# Share of Ni replaced by Pd required for a chosen Debye temperature in ScNiSb (half-Heusler)

Target: a Debye temperature of 360 K for ScNiSb (half-Heusler), to within 4 K, by varying the share of Ni replaced by Pd. Calculations were done with PBEsol in VASP. Calculations can only be run at the following settings: 0, 25, 50, 75 and 100 %.

A first calculation at 25 % yields 381 K. The value lies above the target, so a second point at 0 % was calculated to fix the direction. It gives 409 K.

A straight line through the last two runs reaches the target at about 44 %. The nearest available setting is 50 %, which gives 358 K. That falls within the tolerance, which ends the search after three runs.